Calculations with r2SCAN in VASP 6.6.1 were used to find at which biaxial strain in the (100) plane the in-plane stress of Mg2PN3 (Cmc2_1) came to -7.55 GPa, within 0.70 GPa. Calculations could be carried out only at -2.4, -1.2, +1.2 and +2.4 %.

The run at -1.2 % came first and gave -3.64 GPa.

The result up to this point was too high. Because more stretching needs more tensile stress, the setting was changed to -2.4 %. This gave -7.24 GPa.

The target of -7.55 GPa was thereby met within the tolerance, and the search ended after two runs.